Task: find the biaxial strain in the (0001) plane at which the mean nearest-neighbour distance of LaY4N5 (R-3m) reaches 2.4962 Å, within 0.0030 Å. Calculations use r2SCAN in the unnamed plane-wave code. Results can be obtained only for -1, 0, +1 and +2 %.

At 0 %, the first calculation gives 2.4775 Å. Current result: too low. From physics, stretching a crystal usually moves its atoms apart. So the search moves to +1 %. Result: 2.4901 Å. Moving the right way, but not yet there. Next run: +2 %. It gives 2.5028 Å. No available setting hits the target. 2.4962 Å lies between the results of the adjacent settings +1 % and +2 %, and both are outside the tolerance. The nearer one is +1 %, at 2.4901 Å. A linear estimate places the target at about +1.5 %.

The table gives every run described above, in order of execution.

```json
[
  {"strain (%)": 0, "mean nearest-neighbour distance (Å)": 2.4775},
  {"strain (%)": 1, "mean nearest-neighbour distance (Å)": 2.4901},
  {"strain (%)": 2, "mean nearest-neighbour distance (Å)": 2.5028}
]
```